Search over biaxial strain in the (100) plane for the density of Bi4AsTe4I (C2/m)

At which biaxial strain in the (100) plane does Bi4AsTe4I (C2/m) have a density of 7.662 g/cm³, within 0.006 g/cm³? To be answered by PET-OMat-S+D3(BJ) calculations in UPET. Runs are available only at 0, +1, +2 and +3 %.

Run 1, at 0 %: 7.783 g/cm³. +2 % was chosen next because stretching a crystal usually lowers its density and the value so far is too high. It gives 7.699 g/cm³. From a linear fit to the last two runs, target near +2.9 %. Closest setting +3 % gives 7.665 g/cm³. This is within the tolerance around the target of 7.662 g/cm³, so the search ends here after three runs.